The task was to determine the biaxial strain in the (010) plane that brings the band gap of WMo3S8 (Pmm2) to 1.304 eV within 0.005 eV. I used HSE06@PBE in GPAW 26.7.0 for this. Before these calculations, the structures were relaxed with PBE+D3(BJ). Only the settings -1.6, -0.8, 0, +0.8 and +1.6 % can be run, and no values in between.

I began at 0 %, which gave 1.259 eV. Since the value was too low and the direction was not yet known, I made a second run at +1.6 %, obtaining 1.197 eV. A linear estimate based on the last two runs gives about -1.16 %, so I took the nearest available setting, -0.8 %. It gave 1.279 eV. On a straight line through the two latest runs, the target falls at about -1.53 %. The run at -1.6 %, the closest available, gave 1.304 eV. With this result the target is met within the tolerance, after four runs.